The workflow varies the biaxial strain in the (10-10) plane for SiGe (wurtzite). It stops when the calculated maximum zone-centre phonon frequency without LO shift is within 1 cm⁻¹ of 394 cm⁻¹. All runs use PET-OMat-S in UPET. The available settings are limited to 0, +0.8, +1.6 and +2.4 %.

A first calculation is made at 0 %. It returns 398 cm⁻¹. With +1.6 %, the second run gives 391 cm⁻¹. It is chosen because the first run, made at the end of the range, gave a value that is too high. Only one side of the range was left to search. The last two results define a straight line. This line meets the target at about +0.91 %. The next run uses the nearest setting, +0.8 %, and gives 394 cm⁻¹. This value lies within the tolerance. The search is complete after three runs.